Question: at which biaxial strain in the (100) plane does the minimum direct gap of FeSeS (Pmn2_1) reach 1.204 eV, within 0.020 eV? Calculations with PBE in FLEUR answer it. Structure relaxation precedes these calculations and uses PBEsol. Runs are possible only at -2.4, -1.2, 0, +1.2 and +2.4 %.

The first run, at -1.2 %, gives 1.146 eV. That is too low. One run does not show which way to go, so a second run follows at -2.4 %. It gives 1.216 eV. The value falls within the tolerance. No further run is needed. Between the runs, an interpolation puts exactly 1.204 eV at about -2.19 %.